### Matching a wanted minimum direct gap among crystals of space group R3m

Can one of 10 crystals of space group R3m reach a minimum direct gap of 2.43 eV? A match within 0.10 eV counts. We test candidates one after another with B3LYP, run in VASP. The crystal structures were relaxed beforehand with a different method, PBEsol. Here are the candidates with their mean atomic mass, which is already known.

| candidate | mean atomic mass (u) |
|---|---|
| Si3Ge2 | 46 |
| AlGaIn2P4 | 56 |
| ZrGe2SnO6 | 45 |
| In2AsP | 84 |
| CuCSN | 30 |
| SrHfO3 | 63 |
| GeSnTeSe | 99 |
| GePbSeS | 98 |
| CuCNO | 26 |
| Cu2IBr | 83 |

Earlier results give a useful hint, at least for crystals of space group R3m. The mean atomic masses and minimum direct gaps mostly move in opposite directions. So a candidate with a higher mean atomic mass likely has a smaller minimum direct gap.

The search begins with GeSnTeSe. The calculation gives 0.83 eV. That is too low. So the next crystal should have a lower mean atomic mass. We pick Cu2IBr, with 83 u. It gives 2.45 eV. That matches the target of 2.43 eV. The search ends here, after two runs.